We seek the strain along [001] under uniaxial stress at which KNaAl2Te4 (I422) has a mean nearest-neighbour distance of 2.84 Å, to within 0.01 Å, and determine it with vdW-DF-cx calculations in SIESTA. We are restricted to the settings -3, -1.5, 0, +1.5 and +3 %, since these are the only ones for which calculations can be run.

The first run, at 0 %, gives 2.88 Å. It helps here to recall that stretching a crystal usually moves its atoms apart. The value obtained so far is too high, so the next run uses −1.5 %, on the side this indicates, and yields 2.86 Å. A linear estimate from the last two runs places the target near −3.0 %. We take the nearest available setting, −3 %, and obtain 2.84 Å. With 2.84 Å at −3 % the target is met, and the search ends after three runs.